**Finding the pressure that gives TaNbCo6 (P4/mmm) the wanted density**

The goal is a density of 11.547 g/cm³, within 0.030 g/cm³, for TaNbCo6 (P4/mmm). The setting to adjust is the pressure, and each run uses PBE in VASP. For this exercise, the available settings are limited to 0, 4, 8, 12 and 16 GPa.

A first calculation at 12 GPa yields 11.380 g/cm³. So far the result is too low, and it is known that pressure raises the density. The search therefore continues with 16 GPa and obtains 11.533 g/cm³. With this, the result is within the tolerance and we stop after two runs.